### Matching a wanted formation energy within a set of crystals of space group I-4 that contain arsenic

The task is to find, among 10 crystals of space group I-4 that contain arsenic, one whose formation energy is -0.5790 eV/atom, within 0.0400 eV/atom. Candidates are calculated one after another with PBEsol in Quantum ESPRESSO.

For each candidate, the mean nearest-neighbour distance from earlier calculations is listed here.

\begin{tabular}{lr}
\hline
candidate & mean nearest-neighbour distance (Å) \\
\hline
Ga4As2PN & 2.15 \\
AlGaIn2As4 & 2.50 \\
AlIn4SbAs4 & 2.57 \\
Ca2TiGeAs4 & 2.57 \\
MgZnSi2As4 & 2.40 \\
ZnAgAsO4 & 1.85 \\
In4As2PN & 2.34 \\
ScAsO4 & 1.75 \\
Al4As2PN & 2.12 \\
ZnCdSi2As4 & 2.41 \\
\hline
\end{tabular}

We choose candidates with one rule in mind: in earlier results for crystals of space group I-4 that contain arsenic, those with a larger mean nearest-neighbour distance mostly had a higher formation energy.

For ZnCdSi2As4, the first crystal calculated, the formation energy is -0.1202 eV/atom.

The last value is too high. A smaller mean nearest-neighbour distance points to Ga4As2PN, at 2.15 Å, which gives -0.3040 eV/atom.

A linear estimate based on the last two results gives a mean nearest-neighbour distance of about 1.76 Å. The closest remaining candidate, ScAsO4 with 1.75 Å, gives -2.1524 eV/atom.

The linear estimate from the last two results points to a mean nearest-neighbour distance near 2.09 Å. The nearest remaining crystal is Al4As2PN (2.12 Å), which gives -0.6132 eV/atom.

This crystal meets the target, and the search ends after four runs.